Question: at which strain along [001] under uniaxial stress does the band gap of B4AsP3 (I-42m) reach 0.9 eV, within 0.1 eV? Calculations with LDA in GPAW answer it. The atomic positions and cells were relaxed with PBEsol before this step. Runs can be made only at -3, -2, -1 and 0 %. Settings in between cannot be run.

At -3 %, the first run gives 0.7 eV. The first run used a setting at one end of the range. Its result was too low. Only settings on one side remain. The next run uses -1 % and gives 1.1 eV.

A straight line through the last two runs reaches the target at about -2.0 %. The nearest available setting is -2 %. It gives 0.9 eV. That meets the tolerance, and the search stops after three runs.

The following table gives each run in the order it was made.

```
strain (%)  band gap (eV)
-3                    0.7
-1                    1.1
-2                    0.9
```